Out of 12 crystals that contain lutetium, which has a Young's modulus of 221.95 GPa, within 5.00 GPa? I computed candidates one after another with MACE-MPA-0 in MACE.

Earlier calculations give the formation energy of each candidate:

| candidate | structure | formation energy (eV/atom) |
|---|---|---|
| Lu2ScAlO6 | C2/m | -3.55 |
| LuY2ScO6 | R3 | -3.71 |
| LuInO3 | P3m1 | -2.68 |
| Lu2ScTaO7 | Ama2 | -3.57 |
| Lu4TiSe4O4 | C2/m | -2.74 |
| LuScTaNbO8 | P2 | -3.33 |
| EuLu3Cd2Hg2 | P-4m2 | -0.38 |
| Lu2TaNbO8 | C2 | -3.38 |
| LuGaO3 | R3 | -2.78 |
| Lu2GaInO6 | P-6m2 | -2.84 |
| Na2LaLuS4 | C2/m | -1.84 |
| RbLuAsI | R3m | -1.15 |

Among crystals that contain lutetium, those with a higher formation energy have mostly had a lower Young's modulus in earlier results. That guides which candidate to try.

1. First up: Lu4TiSe4O4, giving 112.74 GPa.
2. Fell short. Next, Lu2ScTaO7, whose formation energy is lower at -3.57 eV/atom, gives 218.88 GPa.

So this one matches 221.95 GPa, and the search ends here.